Among 15 crystals of space group Pm that contain sulfur, one with a band gap of 1.869 eV is wanted. Results within 0.100 eV count as a match. The band gap comes from HSE06 calculations in VASP, done for one candidate after another. Before these calculations, all structures were relaxed with PBEsol. The table below shows the known mean atomic mass of each candidate.

```
candidate      mean atomic mass (u)
Ga4Tl4TeSe2S5                 96.39
Al2GaInS6                     43.09
CdGeS2                        62.29
ZnHgS2O8                      38.17
Al4C2SO                       22.50
Cd4Hg4SeS7                    97.21
In4Te3S                      109.27
Al3InS4                       40.50
Mg2Cd2TeSeS2                  68.02
Sn4Te2Se3S3                   88.59
Mg2Cd2TeS3                    62.15
Zn2Cd2TeS3                    72.42
Ga2Tl2Te2SeS                 114.30
ZnCd3Te2SeS                   96.11
Cd4TeSeS2                     90.04
```

Among crystals of space group Pm that contain sulfur, a higher mean atomic mass mostly goes with a smaller band gap. This is known from earlier results. It helps us choose the next candidate.

The first crystal to be calculated is Al3InS4. It gives 2.565 eV. This result is too high. So the next candidate should have a higher mean atomic mass. I chose Mg2Cd2TeS3, with a mean atomic mass of 62.15 u. It gives 2.155 eV. A straight line through the last two results puts the target at a mean atomic mass of about 77.25 u. Of the remaining candidates, Zn2Cd2TeS3 comes nearest, with 72.42 u. It gives 1.735 eV. Following a linear estimate, the target should lie at a mean atomic mass of about 69.14 u. No remaining crystal is closer to this than Mg2Cd2TeSeS2, at 68.02 u. Its result is 1.824 eV. The target of 1.869 eV is met within the tolerance. The search over crystals took four runs.